The question addressed here is at which biaxial strain in the (100) plane the maximum atomic spin moment of Mn2AlSb (P2_1) reaches 2.355 μB, within 0.006 μB, and it is answered by PBE calculations in VASP 6.6.1. Calculations are available only at -1.6, -0.8, 0, +0.8 and +1.6 %, so the answer can be given only in terms of these settings.

The first run, at +0.8 %, gives 2.415 μB. This is too high, and a single run does not show in which direction the setting should move, so a second run is made at +1.6 %, giving 2.448 μB. A straight line through the last two runs reaches the target at about -0.65 %. The nearest available setting is -0.8 %, which gives 2.351 μB. With this value inside the tolerance, the search is complete, having taken three runs in total.